**Ionisation energy of Li2TiF6 (P4_2/mnm) as a function of thickness of a film with (001) faces**

The aim is to find the thickness of a film with (001) faces at which the ionisation energy of Li2TiF6 (P4_2/mnm) reaches 8.789 eV, within 0.004 eV. This is determined from r2SCAN calculations in the unnamed code. Only the following settings can be computed: 4.5, 9.1, 13.6 and 18.1 Å.

The first run, at 13.6 Å, gives 8.798 eV. Too high so far. To find out which way to go, a second run is made at 4.5 Å, with the result 8.891 eV. Reversing direction, the next run is at 18.1 Å and yields 8.788 eV. This meets the target within the tolerance. The search ends after three runs.